We sought the strain along [110] under uniaxial stress at which Sc3AlN4 (P4/mmm) had a maximum zone-centre phonon frequency without LO shift of 736.90 cm⁻¹, within 0.90 cm⁻¹, and answered the question with PBEsol in VASP. Only the settings -2.4, -1.2, 0, +1.2 and +2.4 % were open to calculation.

A first run was made at 0 %. It gave 742.37 cm⁻¹. The value was too high. Since one run alone did not indicate the direction, a second one followed at +1.2 %, giving 746.93 cm⁻¹.

A straight line through the last two runs reached the target at about −1.4 %. The nearest available setting was −1.2 %, which gave 736.78 cm⁻¹. It fell within the tolerance, so the search stopped at this point.